# The pressure at which Cd2PbTe2Se (Imm2) reaches the wanted lattice parameter c

Our aim was to tune the pressure until the lattice parameter c of Cd2PbTe2Se (Imm2) came within 0.0200 Å of 20.0730 Å. All runs were done in VASP 6.6.1 with r2SCAN. The runs were limited to 0, 2, 4 and 6 GPa, so no other settings were available to us.

The run at 4 GPa comes out at 19.9310 Å. So far the value is too low. We know that pressure usually shortens the lattice parameters, so the next step was 2 GPa, which gave 20.0740 Å. We stopped here, since this result is within the tolerance. In total the search took two runs.